Using PET-OMAD-S in UPET, we calculate the Debye temperature of 8 crystals of space group Fmm2 that contain arsenic one at a time until one comes to 235.8 K, within 2.0 K. Earlier calculations give the following values of volume per atom for the candidates.

| candidate | volume per atom (Å³) |
|---|---|
| Na3As2PI2 | 32.151 |
| In8AsP7 | 25.744 |
| Al8Bi2Sb3As3 | 27.259 |
| Ca4Li4SbAs2P | 21.425 |
| Al8Sb7As | 28.260 |
| Al2In2SbAs3 | 26.874 |
| Al2In2Sb3As | 29.992 |
| Al4In4Sb7As | 30.817 |

In earlier results for crystals of space group Fmm2 that contain arsenic, candidates with a larger volume per atom have mostly had a lower Debye temperature, which points the search in a useful direction.

The search begins with Ca4Li4SbAs2P, which gives 345.5 K.

Too high. The next candidate, Al8Sb7As, has a larger volume per atom (28.260 Å³) and gives 289.0 K.

That is too high, so next we take a crystal with a larger volume per atom: Na3As2PI2, whose volume per atom is 32.151 Å³. It gives 153.7 K.

A straight line through the last two results puts the target at a volume per atom of about 29.790 Å³. Of the candidates left, Al2In2Sb3As comes nearest (29.992 Å³), and it gives 235.5 K.

That matches 235.8 K within the tolerance, so this crystal is the one sought, found after four runs.